Which strain along the line at right angles to a shortest lattice vector under uniaxial stress gives GeS (single layer) the wanted electron affinity

I looked for the strain along the line at right angles to a shortest lattice vector under uniaxial stress that brings the electron affinity of GeS (single layer) to 3.175 eV, within 0.004 eV, using PBE in Quantum ESPRESSO and trying one setting after another. For the structures, I took the ones previously relaxed with PBEsol. I should add that I can only run the calculations at -0.8, 0, +0.8 and +1.6 % and at nothing in between.

The first setting was 0 %, with a result of 3.202 eV. This was above the target, but with only one run I could not tell which direction to take, so I tried +0.8 % next and got 3.236 eV.

From a linear estimate based on the last two runs, the target should lie near -0.64 %, so I went to the nearest available setting, -0.8 %, and got 3.176 eV. Since this lies within the tolerance, the search was complete after three runs.

Here are all the runs I just described, in the order I made them:

```
strain (%)  electron affinity (eV)
0                            3.202
0.8                          3.236
-0.8                         3.176
```